Out of 11 crystals of space group I-4, the aim was to find one with a formation energy of −2.7067 eV/atom, allowing 0.1000 eV/atom. Candidates were calculated one after another with SevenNet-0 in SevenNet 0.13.0.

Earlier calculations had given the volume per atom for every candidate. These values are collected in the following table.

\begin{tabular}{lr}
\hline
candidate & volume per atom (Å³) \\
\hline
SrZrHfPbO6 & 14.27 \\
ZnAgPO4 & 14.32 \\
YTaSiGeO8 & 10.63 \\
Mg2SiGeAs4 & 24.80 \\
CuAgHgSnTe4 & 32.98 \\
Zr2HfSiO8 & 10.96 \\
CaTiSnPbO6 & 12.73 \\
BaSrHfTiO6 & 13.56 \\
AlPO4 & 16.22 \\
Mg2SiSnSb4 & 33.62 \\
Zr2TiGeO8 & 10.95 \\
\hline
\end{tabular}

The choice was guided by earlier results for crystals of space group I-4: among them, a larger volume per atom mostly came with a higher formation energy.

Starting with ZnAgPO4, we found a formation energy of −1.6383 eV/atom.

The last value exceeded the target, so YTaSiGeO8, with its smaller volume per atom of 10.63 Å³, was calculated next, giving −2.6707 eV/atom.

This crystal met the target within the tolerance, and the search ended after two runs.